A value of the strain along the line at right angles to a shortest lattice vector under uniaxial stress is looked for at which the minimum direct gap of GeS (single layer) lies within 0.010 eV of 1.615 eV. The calculations are done in CP2K 2026.2 with LDA. It should be kept in mind that runs are possible at -1.2, 0, +1.2 and +2.4 % and at no other settings.

To begin with, a calculation is made at 0 %. It gives 1.540 eV. The result is too low, but with only one run it is not known which way the setting should be changed. A second run is therefore made at +2.4 %, and 1.686 eV is obtained. A linear estimate from the last two runs puts the target at about +1.2 %. Since the nearest setting that can be used is +1.2 %, the next run is made there. It gives 1.612 eV. The difference from the target, 1.615 eV, is now within the tolerance, so the search can be ended.